Question: which of 12 crystals of space group I-4m2 reaches an effective electron mass of 0.49 mₑ, within 0.02 mₑ? Candidates are taken one by one and calculated with r2SCAN in VASP 6.6.1.

The table below collects the band gap for every candidate, as found in earlier calculations.

| candidate | band gap (eV) |
|---|---|
| LiLaNb2O7 | 2.05 |
| LiLaSb2O7 | 0.72 |
| Al2GaSb3 | 1.04 |
| Sc2AgAsSe2 | 1.28 |
| Ga4InN5 | 1.35 |
| In3As2P | 0.37 |
| Al3Ga2In2Sb7 | 0.81 |
| ZnCd2Se3 | 1.18 |
| LiLaTa2O7 | 2.78 |
| La3Si2N3O4 | 1.44 |
| Si4Ge5Sn | 0.44 |
| LiLaV2O7 | 0.59 |

The choice is guided by a trend seen earlier for crystals of space group I-4m2. Those with a larger band gap mostly show a larger effective electron mass.

1. The first candidate is ZnCd2Se3, with an effective electron mass of 0.10 mₑ.
2. Since the value lies below the target, we take LiLaNb2O7, whose band gap is larger at 2.05 eV. Its result is 0.54 mₑ.
3. Too high, so a smaller band gap is wanted next. La3Si2N3O4, with 1.44 eV, gives 0.50 mₑ.

This crystal is the one that was looked for, so the search stops here.